From 15 crystals that contain silicon, a crystal with a band gap of 3.1 eV, within 0.2 eV, is to be found. Candidates are calculated singly with PBE+D3(BJ) in Quantum ESPRESSO. Relaxation of the crystal structures had been carried out with PBE in advance. Known values of the mean atomic mass for all candidates are as follows.

```
candidate             structure  mean atomic mass (u)
SiPbO3         cubic perovskite                 56.66
SrSi2                    P4_332                 47.93
Si3PbC4                    P3m1                 42.44
SiSbAsO7                   P6_3                 33.68
La2CdSi                    Amm2                104.58
Si4PbC5                     R3m                 37.96
BaCaAl4Si2Pb2              P3m1                 75.59
MgSiN2                     R-3m                 20.10
CaSiGe                      R3m                 46.93
BaAl2SiPb                  P3m1                 85.32
ZnSiN2                   Pna2_1                 30.37
SiO2                     P6_222                 20.03
SiC                        P3m1                 20.05
Si2Ge3SnN8                   P1                 36.06
Si3Ge3N8                     Pm                 29.59
```

In choosing among the candidates, use is made of the observation that, for crystals that contain silicon, a higher mean atomic mass mostly goes with a smaller band gap. BaCaAl4Si2Pb2 is calculated first, giving 0.0 eV. Since the value is too low, SiSbAsO7 is calculated next for its lower mean atomic mass of 33.68 u. The result is 2.2 eV. This is too low, so a crystal with a lower mean atomic mass is taken next: MgSiN2, with 20.10 u. It gives 4.2 eV. A straight line through the last two points meets the target at a mean atomic mass of about 27.57 u. The nearest remaining crystal is Si3Ge3N8 (29.59 u), which gives 3.1 eV. The target of 3.1 eV is met by Si3Ge3N8 at 3.1 eV after four runs.